The question is which pressure gives Sc3InO6 (Pm) a lattice parameter c of 6.33 Å, allowing 0.01 Å. It is settled by rev-vdW-DF2 calculations in CP2K 2026.2. Of all possible settings, only 0, 2, 4 and 8 GPa are covered by calculations.

A first calculation at 0 GPa returns 6.45 Å. It is known that pressure usually shortens the lattice parameters. With the current value too high, the next run uses 2 GPa and yields 6.42 Å. On a straight line through the previous two results the target falls at about 8.0 GPa. Running at 8 GPa, the nearest setting, gives 6.33 Å. With that, the result lies within the tolerance, and the search stops after three runs.